The question: which of 10 crystals of space group Pm has a Debye temperature of 698.51 K, within 20.00 K? The Debye temperature is calculated with PET-OMat-S+D3(BJ) in UPET 0.3.1, one candidate at a time. Earlier calculations give the volume per atom of each candidate. The table lists these values.

| candidate | volume per atom (Å³) |
|---|---|
| Al2AsP | 21.46 |
| Si5GeN8 | 10.76 |
| Ga2B2Sb2AsP | 19.71 |
| Al2GaInSb2As2 | 27.31 |
| Cd4Te2SeS | 30.68 |
| Ga2In2Sb2AsP | 27.90 |
| AlGa3In4N8 | 13.41 |
| Zn4Te2SeS | 24.58 |
| Si5SnN8 | 11.29 |
| GaSb3Te5Se | 29.37 |

The trend holds within crystals of space group Pm. Earlier results link a larger volume per atom to a lower Debye temperature in most cases. So the volume per atom guides the choice. First candidate: Al2GaInSb2As2, with a Debye temperature of 261.56 K. Below the target, so we move to a smaller volume per atom. AlGa3In4N8 (13.41 Å³) yields 481.43 K. The last result is too low. So the next candidate has a smaller volume per atom: Si5GeN8, at 10.76 Å³. It gives 825.32 K. The linear estimate from the last two results is a volume per atom of about 11.74 Å³. Among the remaining candidates, Si5SnN8 is nearest, with 11.29 Å³. The result is 692.08 K. That crystal meets the target of 698.51 K. The search ends after four runs.